At which thickness of a film with (11-20) faces would the band gap of AlH3 (R-3c) come to 1.977 eV, within 0.050 eV? This was determined by PBEsol calculations in GPAW. Only the settings 4.4, 6.6, 8.8 and 11 Å were available for the runs.

The first run, at 6.6 Å, gave 2.163 eV. The value was above the target. Since one run gave no direction, a second run followed at 4.4 Å, giving 2.884 eV. The previous step moved away from the target, so the search turned to 8.8 Å, on the other side. This gave 2.085 eV. Continuing in the same direction, the next run was made at 11 Å. The result was 1.946 eV. This met the tolerance, and no further runs were needed. In total, four runs were made.